Finding the thickness of a hydrogen-capped film with (10-10) faces that gives SiC (wurtzite) a chosen ionisation energy

The question is at which thickness of a hydrogen-capped film with (10-10) faces the ionisation energy of SiC (wurtzite) reaches 4.776 eV, within 0.008 eV. Calculations with PBEsol in GPAW are used to answer it. The atomic positions and cell shapes had been optimised with r2SCAN in advance. The accessible settings are limited to 5.3, 8, 10.7 and 13.3 Å.

A first run at 5.3 Å gives 4.939 eV.

The opening run, at an outermost setting, returned a value above the target. All remaining candidates lie on one side of it. The search continues with 10.7 Å, which gives 4.798 eV.

The last change brought the value closer without reaching the target. A further step to 13.3 Å gives 4.779 eV.

The target of 4.776 eV is thus met within the tolerance. The search ends after three runs.